For Mg2Ge (antifluorite), the volume per atom should reach 21.31 Å³, within 0.01 Å³. The task is to find the share of Ge replaced by Si at which this happens. Each run is an r2SCAN calculation in VASP 6.6.1. Runs are possible only at the following settings: 0, 25, 50, 75 and 100 %.

The search begins at 100 %. Here the result is 21.11 Å³. The first result, taken at the outermost setting, was under the target. The search can only move one way from there, so 75 % followed, giving 21.18 Å³. I drew a straight line through the last two results. It meets the target at about 29 %. The nearest setting is 25 %, which gives 21.31 Å³. This is within the tolerance. The search is complete.

The following table gives each run in the order of calculation.

```
share replaced (%),volume per atom (Å³)
100,21.11
75,21.18
25,21.31
```